We require a crystal, from 16 crystals of three elements, whose minimum direct gap is 3.15 eV (tolerance 0.10 eV). Each candidate is calculated in turn with GPAW at the PW91 level. The crystal structures were relaxed beforehand with PBE. For guidance, the mean atomic mass of each candidate, already known, is tabulated below.

```
candidate  structure  mean atomic mass (u)
ScGaO3          C2/m                  32.5
AlAgSe2        I-42d                  73.2
LuGaO3          C2/m                  58.5
Ga6As5P         P3m1                  68.7
MgSiO3          C2/c                  20.1
HfSnS4            Pc                  70.9
InCuO2      P6_3/mmc                  52.6
LiTaO3           R3c                  47.2
VGaO4           Cmmm                  30.8
Cd3SeS2         P3m1                  80.1
Zn3CdF8        Pm-3m                  38.4
LiNbO3          R-3c                  29.6
Na2HgO2       I4/mmm                  55.7
TiSiO4            C2                  23.3
Mg3Zn5O8          Pm                  33.0
TlReS4      I4_1/amd                  86.5
```

The selection draws on earlier results for crystals of three elements, in which a higher mean atomic mass has mostly been accompanied by a smaller minimum direct gap.

The first candidate is AlAgSe2, with a minimum direct gap of 1.07 eV.

The value falls short of the target. We therefore moved to Zn3CdF8, whose mean atomic mass is lower at 38.4 u, and obtained 3.13 eV.

The result lies within tolerance of the target of 3.15 eV, so the search closes with this crystal.